Selecting from bismuth-doped crystals by change in volume per atom

Which of 11 bismuth-doped crystals has a change in volume per atom of 1.580 %, within 0.200 %? We calculate the change in volume per atom candidate by candidate with PET-OMat-S in UPET 0.3.1.

The following table gives the distance to the site's neighbours of the candidates, as obtained in earlier calculations.

```
candidate,crystal structure,defect,mean distance to neighbours (Å)
Sn3Pb3Se5S,P3m1,"Bi-doped, cell of 48 atoms",2.960
Mg2ZnO3,P-3m1,"Bi-doped, cell of 48 atoms",2.317
MgHfAl2O6,Imm2,"Bi-doped, cell of 40 atoms",2.380
GdSb,rock salt,"Bi-doped, cell of 32 atoms",3.175
SrHfO3,I4/mcm,"Bi-doped, cell of 40 atoms",2.640
Ag2HgSnTe2Se2,Fmm2,"Bi-doped, cell of 32 atoms",2.926
Si2Ge,C2/m,"Bi-doped, cell of 24 atoms",2.666
Si4Ge,R-3m,"Bi-doped, cell of 30 atoms",2.665
SiGe2Sn3N8,Pm,"Bi-doped, cell of 42 atoms",2.217
Ta3CN2,Amm2,"Bi-doped, cell of 36 atoms",2.404
ZrTiGe2O8,Immm,"Bi-doped, cell of 36 atoms",2.207
```

Among bismuth-doped crystals, a larger distance to the site's neighbours has mostly gone together with a smaller change in volume per atom in earlier results, and the search makes use of this. The search opens with Bi-doped SrHfO3. Its change in volume per atom is -0.312 %. Too low. Next comes Bi-doped SiGe2Sn3N8, with a smaller distance to the site's neighbours of 2.217 Å. We obtain 1.317 %. To raise the result, we pick Bi-doped ZrTiGe2O8, whose distance to the site's neighbours is smaller at 2.207 Å. The calculation gives 4.128 %. After three runs, we stop the search. Judging from the results and the rule that guides the search, the wanted crystal has a distance to the site's neighbours between 2.207 Å and 2.217 Å. No remaining candidate has a distance to the site's neighbours in this interval. Of the computed crystals, Bi-doped SiGe2Sn3N8 comes closest, with 1.317 %.